The question is at which share of P replaced by N the bulk modulus of AlGa5As3P3 (Pm) reaches 78.33 GPa, within 2.00 GPa. Calculations with PET-MAD-S 1.6 in UPET 0.3.1 answer it. Calculations are available only at 0, 33.3, 66.7 and 100 %, so the answer must be chosen from these settings.

A first calculation at 0 % yields 71.05 GPa. A value below the target at the extreme first setting leaves only the settings on one side. Of these, 33.3 % comes next and yields 78.75 GPa. This agrees with the target of 78.33 GPa within the tolerance, so the search ends after two runs.